## Worked exercise: searching crystals that contain gold for a given density

Problem: among 12 crystals that contain gold, find one with a density within 0.5 g/cm³ of 6.3 g/cm³. Method: PBEsol, in VASP, calculating one candidate after another.

To guide the search, we use the mean atomic mass of each candidate, which is already available:

\begin{tabular}{lrr}
\hline
candidate & structure & mean atomic mass (u) \\
\hline
AuPtSn8 & C222 & 134 \\
ScAuGe & P4\_222 & 105 \\
K2ScAuCl6 & Fm-3m & 53 \\
K4AgAuAs2 & C2/m & 76 \\
AuPt & Cmmm & 196 \\
InAgAu2Sn4 & P2/m & 136 \\
ZnAu2SnO4 & P-3m1 & 80 \\
Mn3AlAuO8 & Cm & 40 \\
LiAuAsCl & Pmmn & 79 \\
NaAuO2 & P-3m1 & 63 \\
Ta6AuPd & Pm-3 & 174 \\
Ag2AuSn3 & P6\_3/mmc & 128 \\
\hline
\end{tabular}

Earlier calculations on crystals that contain gold show that the density mostly increases with the mean atomic mass. This rule, which we apply only to crystals that contain gold, guides the choice.

Our first choice is AuPt, which gives 20.2 g/cm³. This is too high, so we turn to a crystal with a lower mean atomic mass: K2ScAuCl6, with 53 u. It gives 3.3 g/cm³. A straight line through the last two results puts the target at a mean atomic mass of about 78 u. Of the remaining crystals, LiAuAsCl comes nearest (79 u), and it gives 6.6 g/cm³. Since this crystal meets the target, the search is finished after three runs.